# Finding the right biaxial strain in the (0001) plane for the volume per atom of HfSe2 (CdI2 type)

Our aim was to tune the biaxial strain in the (0001) plane until the volume per atom of HfSe2 (CdI2 type) came within 0.10 Å³ of 24.26 Å³. All runs were done in VASP 6.6.1 with optB88-vdW. Our choice was restricted to the settings we could actually run, which were -3, -1.5, 0, +1.5 and +3 %.

At 0 %, the result is 25.45 Å³.

Our current value is too high. From physics we expect that stretching a crystal usually gives it more volume. Following that, we chose -3 %, and it gave 24.28 Å³.

This meets the target of 24.26 Å³ within the tolerance, which ends the search.